Identification of a crystal with a given band gap from among crystals of four elements

Using PBE0@PBE in GPAW, the band gap is calculated for one candidate after another, in order to find which of 14 crystals of four elements reaches 4.910 eV within 0.200 eV. Before these calculations, the structures were relaxed with r2SCAN.

Already known for all candidates is the mean atomic mass, listed in the table below.

\begin{tabular}{lrr}
\hline
candidate & structure & mean atomic mass (u) \\
\hline
MgCd2SeS2 & Imm2 & 65.37 \\
MgCd4HgS6 & Cm & 72.24 \\
Al2GaInN4 & Cm & 36.82 \\
Al2BAsP2 & Imm2 & 33.61 \\
Al2CdS2O2 & Imma & 37.50 \\
Zn4Si3GeN8 & P-4 & 33.15 \\
Al2In3Sb4As & Imm2 & 96.04 \\
Cd2HgTe2S & Imm2 & 118.78 \\
Ca6Sb3Br2Cl & P31m & 66.75 \\
K2GePbO4 & C2 & 52.75 \\
BaSrZr2O6 & Imm2 & 50.34 \\
KAlGeO4 & P31c & 28.96 \\
Lu2BeP2S & P-6m2 & 75.49 \\
TaNbAg2O6 & R32 & 58.56 \\
\hline
\end{tabular}

Among crystals of four elements, the band gap has in earlier results mostly fallen as the mean atomic mass rises, and the search is guided accordingly.

For Ca6Sb3Br2Cl, the first candidate, the calculation gives 2.691 eV. To raise the result, the search moves to a lower mean atomic mass: KAlGeO4, with 28.96 u, gives 6.466 eV. The last two results, joined by a straight line, point to a mean atomic mass of about 44.54 u. The nearest candidate left is BaSrZr2O6 (50.34 u), which gives 6.068 eV. Since the value is too high, a candidate with a higher mean atomic mass is chosen, namely MgCd2SeS2 (65.37 u). The calculation gives 3.200 eV. A straight line through the last two results puts the target at a mean atomic mass of about 56.41 u. Of the crystals left, TaNbAg2O6 comes nearest, with 58.56 u. It gives 4.209 eV. The last two results suggest, by a linear estimate, a mean atomic mass of about 53.83 u. K2GePbO4 is closest among those left, at 52.75 u. It yields 4.789 eV. The result matches the target of 4.910 eV within the tolerance, so this crystal is the one looked for, found after six runs.